A target minimum direct gap among crystals with the spinel structure

Using HSE06 in VASP 6.6.1, we calculate the minimum direct gap of 12 crystals with the spinel structure one at a time until one comes to 4.99 eV, within 0.20 eV. We take the structures as relaxed with PBEsol, a separate method from the one behind the tabulated values.

The candidates and their known mean atomic masses are as follows.

| candidate | mean atomic mass (u) |
|---|---|
| Sc2ZnO4 | 31 |
| Mg2SiO4 | 20 |
| In2HgS4 | 80 |
| Al2HgS4 | 55 |
| Mg2TiO4 | 23 |
| MgIn2S4 | 55 |
| ZnGa2S4 | 48 |
| MgSc2Se4 | 61 |
| Y2MgS4 | 47 |
| ZnGa2O4 | 38 |
| ZnIn2S4 | 60 |
| ZnAl2S4 | 35 |

Among crystals with the spinel structure, a higher mean atomic mass has mostly gone together with a smaller minimum direct gap in earlier results, and we use this to choose.

The search begins with Y2MgS4, which gives 2.78 eV. To bring the value up, we pick Mg2TiO4, whose mean atomic mass of 23 u is lower. This yields 6.33 eV. A straight line through the last two results puts the target at a mean atomic mass of about 32 u. Of the candidates left, Sc2ZnO4 comes nearest (31 u), and it gives 4.88 eV. The search is therefore over: this crystal meets the requirement.